## Biaxial strain in the (0001) plane required for a target mean nearest-neighbour distance in Ba3SrNb2O9 (P-3m1)

This search looks for the biaxial strain in the (0001) plane that gives Ba3SrNb2O9 (P-3m1) a mean nearest-neighbour distance of 2.178 Å, with a tolerance of 0.001 Å. All runs use PBE in VASP. The available settings are limited to -1.5, 0, +1.5 and +3 %.

The run at +1.5 % comes first and gives 2.194 Å.

It is known that stretching a crystal usually moves its atoms apart. The value so far being too high, 0 % was chosen next and gave 2.186 Å.

A straight line through the last two runs reaches the target at about −1.5 %. The nearest available setting, −1.5 %, gives 2.178 Å.

This lies within the tolerance of the target, so the search ends.